The task is to find, among 15 films that contain antimony, one with an ionisation energy of 8.3 eV, give or take 0.1 eV. Candidates are calculated one by one with PBE0@PBE in GPAW. The structures used here come from an earlier relaxation with PBEsol, a different method from the one used for the values. For each candidate, the band gap has already been calculated. Those values are as follows.

```
candidate            crystal structure                     film  band gap (eV)
ZnSb(010)                         Pbca                    7.7 Å           1.62
Al7Sb2As5(110)                       –  14 Å, Sb at the surface           1.49
In5Sb2As3(110)                       –  11 Å, Sb at the surface           1.55
Ga5In3Sb2N10(11-20)                  –   8 Å, Sb at the surface           2.95
Al2SbAs(11-20)                    P3m1                    8.4 Å           2.51
Al6SbAsP4(010)                      Cm                   17.9 Å           1.85
K2Sn2SbAs(10-10)                     –   7 Å, Sb at the surface           1.40
Ir2SbAsS2(001)                    P2_1                    5.9 Å           1.63
Ga3SbAsP(010)                       Cm                    8.1 Å           2.22
LaSbO4(100)                       Pbcn                    8.1 Å           4.94
InBSbP(11-20)                     P3m1                    7.8 Å           1.97
AlGaInSb2P(110)                 C222_1                   11.5 Å           1.94
Ga5SbAs2P2(010)                     Cm                    6.0 Å           1.47
GaSb(10-10)                          –   8 Å, Sb at the surface           1.74
LiSbBr2F2(100)                  Pmn2_1                    7.8 Å           4.86
```

Earlier results for films that contain antimony show that those with a larger band gap mostly have a higher ionisation energy as well, which helps to guide the choice.

For Ga5SbAs2P2(010), the first crystal calculated, the ionisation energy is 5.8 eV.

Since the value is below the target, a crystal with a larger band gap comes next. LiSbBr2F2(100), whose band gap is 4.86 eV, yields 7.7 eV.

To bring the value up, the next choice has a larger band gap: LaSbO4(100), at 4.94 eV, giving 8.4 eV.

This is the crystal being sought, so the search ends here.